Calculations with MACE-MPA-0 in MACE are used to determine the strain along [111] under uniaxial stress at which the uniaxial stress of MnAu2Sn (Heusler) equals 0.571 GPa, within a tolerance of 0.070 GPa. Calculations can be carried out only at the following settings: -1.5, -0.75, +0.75 and +1.5 %.

Starting at -0.75 %, the value comes out as -0.408 GPa. It is known that more stretching needs more tensile stress. With the present value too low, the search therefore continues with +1.5 %, and the result is 0.531 GPa. With this value the target of 0.571 GPa is met within the tolerance, and the search is finished.